We searched for the pressure that brought the lattice parameter a of ZrN (rock salt) to 4.5443 Å, to within 0.0020 Å, using PBEsol calculations in GPAW. Only a fixed set of settings was available for the simulations: 0, 2, 4, 6 and 8 GPa.

The first run, at 6 GPa, gave 4.5120 Å. With the current value too low, the search drew on a basic fact: pressure usually shortens the lattice parameters. Following it, the next run was made at 4 GPa and gave 4.5223 Å. A straight line through the last two runs reached the target at about -0.3 GPa. The nearest available setting was 0 GPa, which gave 4.5440 Å. The value was within the tolerance of the target, which ended the search after three runs.